### Searching among crystals of three elements for a given maximum zone-centre phonon frequency without LO shift

We look among 10 crystals of three elements for one with a maximum zone-centre phonon frequency without LO shift of 222 cm⁻¹, within 20 cm⁻¹. The candidates are calculated one after the other with PET-OMat-S, using UPET. Previous calculations provide the mean nearest-neighbour distance of each candidate, and the table below gathers them together.

| candidate | structure | mean nearest-neighbour distance (Å) |
|---|---|---|
| SiGeSn2 | Cm | 2.5558 |
| Ta2NiO6 | P-1 | 1.8642 |
| HfTiS4 | Pc | 2.4502 |
| Nb6PdPt | P4/mmm | 2.8346 |
| TiCr2Mo | Heusler | 2.6087 |
| Rb2TaCl6 | Fm-3m | 2.6952 |
| SiGe5N8 | I-4 | 1.8189 |
| LiMnSb2 | P4/nmm | 2.8305 |
| Na2HgO2 | I4/mmm | 2.1496 |
| Ga7P5N2 | R3m | 2.2111 |

Within crystals of three elements, earlier calculations suggest that a larger mean nearest-neighbour distance usually comes with a lower maximum zone-centre phonon frequency without LO shift. That tendency guides which candidate is tried next.

We start with HfTiS4. Its maximum zone-centre phonon frequency without LO shift is 374 cm⁻¹. Since the value exceeds the target, the next candidate should have a larger mean nearest-neighbour distance. This is Rb2TaCl6, at 2.6952 Å, which yields 326 cm⁻¹. As the result lies above the target, the next choice is Nb6PdPt, with a larger mean nearest-neighbour distance of 2.8346 Å. It gives 222 cm⁻¹. This crystal meets the requirement, and the search is complete.